## Strain along [11-20] under uniaxial stress needed for a given transverse strain in NbN (WC type)

Calculations with LDA, run in VASP, were used to find the strain along [11-20] under uniaxial stress that brings the transverse strain of NbN (WC type) to 0.428 %, allowing a deviation of 0.050 %. Calculations for this entry are available only at -2, -1, +1 and +2 %.

The search begins at -1 %, where the result is 0.229 %.

The value so far is too low, and since a crystal that is stretched in one direction usually shrinks across it, the next setting to try is -2 %, which gives 0.460 %.

The value is close enough to the target of 0.428 %, which ends the search after two runs.

If one interpolates between the runs, the point where the value is exactly 0.428 % lies near -1.86 %.